### Finding the strain along [0001] under uniaxial stress that gives Nb2Si3C5 (R3m) a chosen uniaxial stress

The question is this. At which strain along [0001] under uniaxial stress does the uniaxial stress of Nb2Si3C5 (R3m) reach -6.84 GPa, within 0.70 GPa? We answer it with calculations using PBEsol in Quantum ESPRESSO 7.5. Runs can only be made at -2, -1, +1 and +2 %.

We start at +1 %. The result is 3.28 GPa. Here the result is too high. Since more stretching needs more tensile stress, we can tell where to look rather than guess. The next run uses -1 %, and it yields -3.26 GPa.

The last two runs define a straight line. It meets the target at about -2.1 %, so we take the nearest setting, -2 %. The result is -6.50 GPa. That is close enough to -6.84 GPa, and we can stop here.